## A target maximum zone-centre phonon frequency without LO shift among crystals of space group Cm

The search covers 16 crystals of space group Cm. Target: a maximum zone-centre phonon frequency without LO shift of 166.13 cm⁻¹, within 20.00 cm⁻¹. Each candidate is calculated in turn, with PBEsol in VASP 6.6.1.

Each candidate's mean atomic mass is listed below. No calculation is needed for it.

| candidate | mean atomic mass (u) |
|---|---|
| AlGaInSb3 | 96.1 |
| Zn3CdTe4 | 102.4 |
| Mg2ZnHgS4 | 55.4 |
| Ga5Sb4As | 91.1 |
| Al4AsP3 | 34.5 |
| Sn3TeSeS | 99.1 |
| Ag2HgSiTe3S | 107.4 |
| Ge2BiSbTe5 | 123.8 |
| AlGa4InAs6 | 72.5 |
| Ge2TeS | 76.2 |
| Al2SiGeO7 | 24.2 |
| CaZn3O4 | 37.5 |
| YSc4InN6 | 39.0 |
| Ga3In2As5 | 81.3 |
| Bi2Sb2Te3S3 | 114.0 |
| AlInO3 | 38.0 |

Earlier results for crystals of space group Cm show a trend. Those with a higher mean atomic mass mostly have a lower maximum zone-centre phonon frequency without LO shift. This guides the choice.

AlGa4InAs6 is calculated first. It gives 350.29 cm⁻¹. The value lies above the target. A candidate with a higher mean atomic mass is needed. AlGaInSb3, at 96.1 u, gives 306.80 cm⁻¹. Too high. Bi2Sb2Te3S3, with a higher mean atomic mass of 114.0 u, comes next. It yields 236.09 cm⁻¹. The result exceeds the target. So the search moves to a higher mean atomic mass, picking Ge2BiSbTe5 (123.8 u). The result is 160.99 cm⁻¹. This is the crystal sought. The search ends after four runs.